### Which of the crystals of space group P3m1 that contain tin reaches a target density

Candidates from a set of 14 crystals of space group P3m1 that contain tin are calculated one at a time with GFN1-xTB in tblite 0.8.0, until one shows a density of 3.0 g/cm³ within 0.1 g/cm³.

We list the known mean atomic mass of all candidates below.

| candidate | mean atomic mass (u) |
|---|---|
| Si5Sn | 43.19 |
| SiGe4Sn3 | 84.34 |
| Si6Ge7Sn2C | 57.90 |
| Si6GeSn | 44.98 |
| Si7Sn | 39.41 |
| Si8Ge3Sn | 46.77 |
| Si6Ge9Sn | 58.81 |
| Ge5Sn3 | 89.91 |
| Si3Sn5 | 84.73 |
| Si3Ge3Sn2 | 67.45 |
| SiGe2Sn | 73.01 |
| Ge7SnC4 | 56.26 |
| Ge6SnC | 70.81 |
| Si4Ge7Sn5 | 75.89 |

We rely on earlier results for crystals of space group P3m1 that contain tin, in which a higher mean atomic mass mostly accompanies a higher density, to select among the candidates.

The first candidate, SiGe2Sn, gives 4.7 g/cm³.

Since the result is too high, the next candidate has a lower mean atomic mass. For Si5Sn (43.19 u), we obtain 3.1 g/cm³.

This crystal therefore matches the target of 3.0 g/cm³, and the search stops after two runs.